# Looking through crystals that contain tin for the target density

Which of 16 crystals that contain tin reaches a density of 3.18 g/cm³, within 0.30 g/cm³? We compute candidates one by one using PBE in GPAW. For guidance we list the known mean atomic mass of each candidate:

```
candidate           structure  mean atomic mass (u)
CsSnI3       cubic perovskite                   126
TiWMoSnS8                 P-1                    59
CuAuSn2                 P-3m1                   124
SnSb7                     R3m                   121
CuAuSn8                  C222                   121
ZnFeNiSn                 P4mm                    75
Li2MgSn              P6_3/mmc                    39
Cd3Pt3Sn2                Pmm2                   145
SiGe2SnO8                Immm                    35
Si3Ge4Sn                 P3m1                    62
TiSnPb2O6                 R3m                    68
CuAuPtSn                F-43m                   144
Ge2SnS3                 P-3m1                    60
Ni3IrSn4                  R3m                   105
Sn4Pb2Se3S3                Pm                   102
SnGeSiC                    Cm                    58
```

Among crystals that contain tin, a higher mean atomic mass mostly goes with a higher density, according to earlier results. The search uses this to pick candidates.

Si3Ge4Sn goes first, with a density of 4.29 g/cm³.

Since the value is too high, we try Li2MgSn, which has a lower mean atomic mass (39 u). Result: 2.97 g/cm³.

This crystal is the one the search looks for, so it stops here.